### Searching crystals that contain silicon for a target density

The aim is to find, among 9 crystals that contain silicon, one with a density of 11.8 g/cm³, within 0.1 g/cm³. Candidates are calculated one by one with PET-MAD-S 1.6 in UPET 0.3.1. For guidance, the mean atomic mass of each candidate is given here.

| candidate | mean atomic mass (u) |
|---|---|
| Si3Ge4Pb (P-43m) | 72.7 |
| NbSiAs (P4/nmm) | 65.3 |
| WSi2GeO8 (C2/m) | 36.7 |
| CoNi2RuSi8 (R3m) | 41.8 |
| HfTa5Si3C3 (Cm) | 100.3 |
| V3Si (Pm-3n) | 45.2 |
| CaScSiH (P-6m2) | 28.5 |
| SiGe (P-6m2) | 50.4 |
| SnSiO4 (Pc) | 35.1 |

Within crystals that contain silicon, earlier results indicate that the density is mostly higher where the mean atomic mass is higher. This guides which candidate comes next.

Candidate one is WSi2GeO8, at 6.7 g/cm³.

The value falls short of the target, which points to a higher mean atomic mass. Si3Ge4Pb, with 72.7 u, gives 5.1 g/cm³.

For Si3Ge4Pb, the result moved away from the target. The mean atomic mass is only a rough guide, and another candidate comes next. A higher mean atomic mass should raise the result, so HfTa5Si3C3 (100.3 u) follows and gives 11.8 g/cm³.

This crystal is the one sought, and the search ends.